I used SevenNet-l3i5 in SevenNet to find which of 9 crystals that contain barium reaches an elastic constant C11 of 74.96 GPa. The tolerance was 6.00 GPa, and each run covered one candidate.

Here is the mean nearest-neighbour distance of each candidate, taken from earlier calculations.

```
candidate           mean nearest-neighbour distance (Å)
BaYAs (I4/mmm)                                     2.98
Ba3Nb2PbO9 (P-3m1)                                 2.21
Ba2RuPbO6 (P4/mmm)                                 2.22
BaMnCu2 (P4/mmm)                                   2.67
Ba2CoNiSe4 (P4mm)                                  2.64
Ba2ScZrO6 (Fm-3m)                                  2.29
BaCaSn2O6 (P4/mmm)                                 2.22
BaPd4O8 (R-3m)                                     2.12
BaCeO2F2 (R3m)                                     2.36
```

I went by a trend seen in earlier results for crystals that contain barium. Those with a larger mean nearest-neighbour distance mostly have a lower elastic constant C11.

1. The search began with Ba2RuPbO6. That gives 223.78 GPa.
2. That is too high. So the next candidate has a larger mean nearest-neighbour distance: BaMnCu2, at 2.67 Å. It gives 53.95 GPa.
3. The last two results, on a straight line, reach the target at a mean nearest-neighbour distance near 2.61 Å. Among the candidates left, Ba2CoNiSe4 is nearest with 2.64 Å. It comes out at 78.66 GPa.

This is the one. The search among the crystals stops here.